## A search of crystals of four elements for a given band gap

The band gap is to be calculated with PW91 in SIESTA, one crystal at a time, until one of 12 crystals of four elements is found with a value of 0.573 eV, within 0.080 eV.

The following values of formation energy come from earlier calculations on the candidates.

| candidate | structure | formation energy (eV/atom) |
|---|---|---|
| Ba2TiTaO6 | P4/mmm | -3.192 |
| GaInAsN | R3m | 0.104 |
| InAgPt3O8 | R3m | -0.680 |
| Sr2HfTiO6 | P4/mmm | -3.416 |
| Sr3ZrSn2O9 | Cmmm | -2.600 |
| SrHgPBr | Pmm2 | -1.022 |
| MgZrAl2O6 | P4/mmm | -2.896 |
| TiRuWC | P6_3mc | -0.383 |
| Y2BeAs2Te | P-6m2 | -0.861 |
| In3SbAsP | Pm | -0.170 |
| BaSrTi2O6 | Imm2 | -3.292 |
| Sr2ZrHfO6 | P4/mmm | -3.445 |

Earlier results for crystals of four elements show that those with a higher formation energy mostly have a smaller band gap. This guides the choice of the next candidate. The first candidate is MgZrAl2O6, with a band gap of 1.883 eV. Since the value is too high, the next crystal should have a higher formation energy. The choice is SrHgPBr, at -1.022 eV/atom, and it yields 0.805 eV. A linear estimate from the last two results places the target near a formation energy of -0.619 eV/atom. The closest remaining candidate is InAgPt3O8, with -0.680 eV/atom, which yields 0.530 eV. The deviation is within the tolerance. The crystal sought has therefore been found after three runs.